Which share of In replaced by Ga gives AlIn3O6 (R3) an elastic constant C11 of 349.3 GPa, within 4.0 GPa? Runs with PBEsol in the unnamed code settle this. Calculations can only be run at the following settings: 0, 33.3, 66.7 and 100 %.

At 100 % the result is 402.7 GPa. The first run, at the outermost setting, gave a value that is too high. With that, the search can only move in one direction. Next comes 33.3 %, with a result of 348.3 GPa.

That is close enough to the target, so we stop here. Interpolation between the runs puts the exact value of 349.3 GPa at about 34.5 %.